The aim is to find the strain along [110] under uniaxial stress at which Nb3Sb (Pm-3n) has a density of 9.02 g/cm³, to within 0.01 g/cm³. Each trial setting is calculated with PBE using VASP. Runs are available at -1, 0, +1 and +2 % and at no other settings.

A first calculation at 0 % returns 8.98 g/cm³. The value obtained so far is too low. Since stretching a crystal usually lowers its density, the next run uses −1 %, which gives 9.02 g/cm³. This is within the tolerance, so the search is complete.